Finding a target electron affinity among films that contain titanium

I tried to identify which of 10 films that contain titanium has an electron affinity matching 3.7 eV within 0.2 eV. For this I ran LDA+U calculations in SIESTA 5.4.2, one candidate at a time. All structures were taken from an earlier relaxation with PBEsol.

For each candidate, the band gap is known from earlier calculations, as shown in the following table.

```
candidate       crystal structure    film  band gap (eV)
TiO2(10-11)                P3_121   7.8 Å           3.74
ZrTiO4(100)                 I-4m2   5.8 Å           2.79
HfTiO4(001)                  P2_1  15.2 Å           2.91
Ti2O3(100)                   Pnma   3.9 Å           0.48
Sr2ZrTiO6(100)               I4/m   5.6 Å           3.94
MgTi2O5(001)                 Cmcm  10.0 Å           2.59
MgTiO3(11-20)                 R-3   7.6 Å           3.12
TiSiO4(010)                  Cmmm   9.5 Å           0.86
Sr2HfTiO6(100)               I4/m  11.2 Å           3.27
TiGeO4(100)                Pmn2_1   4.4 Å           1.34
```

I chose the next candidate based on earlier results for films that contain titanium, where a larger band gap usually comes with a smaller electron affinity. For TiSiO4(010), the first candidate, I got an electron affinity of 6.8 eV. To bring the result down, I went to MgTiO3(11-20), which has a larger band gap (3.12 eV). Its result was 3.8 eV. That meets the target of 3.7 eV within the tolerance, so this is the crystal I wanted, found after two runs.